# Finding the biaxial strain in its plane that gives Pt3SeS5 (single layer) a chosen band gap

The aim here is to find the biaxial strain in its plane that gives Pt3SeS5 (single layer) a band gap of 1.778 eV within 0.009 eV. All calculations were done with RPBE in PySCF 2.15.1. Prior to these calculations, the crystal structures were relaxed with PBEsol. Only 0, +0.75, +1.5 and +2.25 % can be used as settings.

The first run, at +2.25 %, gives 1.658 eV. The value from the first run, taken at an end of the range, was too low. The settings left to try all lie on the same side of it. Of these, +1.5 % is next, with a result of 1.719 eV.

A straight line through the last two runs reaches the target at about +0.77 %. The nearest available setting is +0.75 %, which gives 1.776 eV. The value is within the tolerance, so the search was complete after three runs.